This workflow looks for the thickness of a hydrogen-capped film with (10-10) faces that brings the ionisation energy of SiGe (R-3m) to 5.248 eV, with a tolerance of 0.020 eV. The calculations use HSE06@PBE in GPAW. The calculations start from structures that were relaxed earlier with PBE. Calculations are possible at 3.4, 4.6, 5.7 and 6.9 Å. Settings in between these values are not covered.

Starting at 4.6 Å, the calculation returns 5.524 eV.

This is above the target, and a single run does not show which way to move, so a second run is made at 6.9 Å. It gives 5.251 eV.

This value matches 5.248 eV within the tolerance, which ends the search.